### Picking from crystals of four elements a crystal with the right minimum direct gap

To find a crystal with a minimum direct gap of 3.114 eV (within 0.200 eV) among 12 crystals of four elements, I ran HSE06 calculations in VASP 6.6.1, one candidate after another. For the geometries, I used structures that had been relaxed with PBEsol beforehand. For guidance, the table below gives the known mean atomic mass of each candidate.

```json
[
  {"candidate": "BaSrTiO4", "structure": "I4mm", "mean atomic mass (u)": 48},
  {"candidate": "CaHfAl2O6", "structure": "R32", "mean atomic mass (u)": 37},
  {"candidate": "TaNbCu6Te8", "structure": "P-42m", "mean atomic mass (u)": 105},
  {"candidate": "HfTiSn2O6", "structure": "P4/mmm", "mean atomic mass (u)": 56},
  {"candidate": "LiZnPSe4", "structure": "I-4", "mean atomic mass (u)": 60},
  {"candidate": "CdCu2SnS4", "structure": "I-42m", "mean atomic mass (u)": 61},
  {"candidate": "MgZnSi2N4", "structure": "Pc", "mean atomic mass (u)": 25},
  {"candidate": "GaInSbP", "structure": "R3m", "mean atomic mass (u)": 84},
  {"candidate": "K2AuBiI6", "structure": "Fm-3m", "mean atomic mass (u)": 125},
  {"candidate": "Cs2NaInF6", "structure": "Fm-3m", "mean atomic mass (u)": 52},
  {"candidate": "Sr2CaMoO6", "structure": "Fm-3m", "mean atomic mass (u)": 41},
  {"candidate": "Sr2TiSnO6", "structure": "I4/m", "mean atomic mass (u)": 44}
]
```

Within crystals of four elements, earlier results point to a smaller minimum direct gap for those with a higher mean atomic mass in most cases, so I used that as a guide.

I started with CaHfAl2O6, which came out at 5.453 eV. With the result too high, I turned to CdCu2SnS4, which has a higher mean atomic mass (61 u), and obtained 1.055 eV. Too low, so I moved to a crystal with a lower mean atomic mass, namely Sr2CaMoO6 (41 u), which gave 3.495 eV. Fitting a straight line to the last two results gives a mean atomic mass of 44 u or so for the target. Among the rest, Sr2TiSnO6 is closest at 44 u, and its value came to 4.740 eV. With Sr2TiSnO6 the search went backwards, despite the rule of thumb, so the mean atomic mass evidently isn't everything. Being above the target, this pointed towards a higher mean atomic mass, so I took LiZnPSe4 next, with a mean atomic mass of 60 u, and got 3.024 eV. So this is the crystal in question, and the search ended after five runs.